# Determination of the strain along [010] under uniaxial stress at which ScAl2GaN4 (Pm) reaches a specified minimum direct gap

This entry records the search for the strain along [010] under uniaxial stress at which the minimum direct gap of ScAl2GaN4 (Pm) reaches 3.22 eV, within 0.01 eV. Each run is a PBE calculation performed in PySCF 2.15.1. Relaxation of the crystal structures had been carried out beforehand with PBEsol. Calculations are available only at the following settings: 0, +0.75, +1.5 and +2.25 %.

The first run, at 0 %, gives 3.28 eV.

At the extreme setting used first, the value was too high. This leaves only the settings on one side to be tried. The run at +0.75 % gives 3.22 eV.

This is close enough to the target of 3.22 eV to satisfy the tolerance. The search therefore ends, having required two runs.